**Tuning the maximum zone-centre vibration frequency of LaSb (rock salt) through the share of Sb replaced by Bi**

At which share of Sb replaced by Bi does the maximum zone-centre vibration frequency of LaSb (rock salt) reach 123 cm⁻¹, within 1 cm⁻¹? We answer this with calculations using PBEsol in VASP 6.6.1. Only a fixed set of settings is available. These are 0, 25, 50, 75 and 100 %.

The first run is at 25 %. It gives 134 cm⁻¹. Too high so far. A single run cannot show the direction. We therefore try 75 %, which gives 126 cm⁻¹. By a straight line through the last two points, the target lies at about 94 %. We run at 100 %, the nearest setting. This gives 123 cm⁻¹. The value lies within the tolerance. We stop after three runs.